Crystals of space group C2: looking for a chosen formation energy

The question now is which of 11 crystals of space group C2 has a formation energy of −0.6515 eV/atom, to within 0.0800 eV/atom. I calculate the formation energy with PBEsol in SIESTA 5.4.2, one candidate at a time.

The table below lists the volume per atom of every candidate, taken from earlier calculations.

```
candidate     volume per atom (Å³)
TaNb7C4N4                     11.0
W2MoSi3Ge3                    14.2
ZnAl4CdSe8                    24.7
Al2In4Sb3As3                  29.7
Li4AlGa3O8                    11.2
Ta3NbBi4                      22.7
HfSn3Se2S6                    24.3
ZnGa4CdSe8                    24.8
TiVSi3Ge                      13.6
InSbTe2Se                     31.3
LuYSi2O7                      12.7
```

Within crystals of space group C2, earlier results point to a trend: the volume per atom and the formation energy mostly increase together. I choose the next candidate with this in mind.

My first choice is ZnAl4CdSe8, with a result of −0.7906 eV/atom. That is too low, so I turn to a crystal with a larger volume per atom: ZnGa4CdSe8, at 24.8 Å³. It gives −0.6060 eV/atom. The crystal I was looking for is ZnGa4CdSe8, with −0.6060 eV/atom.